The question is at which biaxial strain in the (10-10) plane the mean nearest-neighbour distance of MgZn2O3 (P3m1) reaches 1.9570 Å, within 0.0020 Å, and PBEsol calculations in VASP are used to find it. Only -3, -1.5, 0, +1.5 and +3 % are available as settings for the runs.

At +1.5 %, the first result is 1.9802 Å. The value so far is too high, and since stretching a crystal usually moves its atoms apart, the next setting to try is 0 %, which gives 1.9731 Å. Drawing a straight line through the two most recent points puts the target near -3.4 %, so the next run is at -3 %, the closest setting available, and it yields 1.9558 Å. That falls within the tolerance, so no further runs are needed.

The table below lists every run from the steps above, in the order they were carried out.

| strain (%) | mean nearest-neighbour distance (Å) |
|---|---|
| 1.5 | 1.9802 |
| 0 | 1.9731 |
| -3 | 1.9558 |